Finding the biaxial strain in the (100) plane that gives a target in-plane stress for CaMgHN (I4_1md)

Question: at what biaxial strain in the (100) plane does the in-plane stress of CaMgHN (I4_1md) reach -1.205 GPa, within 0.200 GPa? I answered this with PBE calculations in ABINIT 10.8.3. The setting can only take the values -1.5, -0.75, +0.75 and +1.5 %.

Starting at -1.5 % gives -2.361 GPa. The value so far is too low. Since more stretching needs more tensile stress, the next setting to try is +0.75 %, which gives 1.041 GPa.

The last two runs, joined by a straight line, reach the target at roughly -0.74 %. At -0.75 %, the nearest possible setting, the result is -1.144 GPa. That is within the tolerance of the target, so the search stops here after three runs.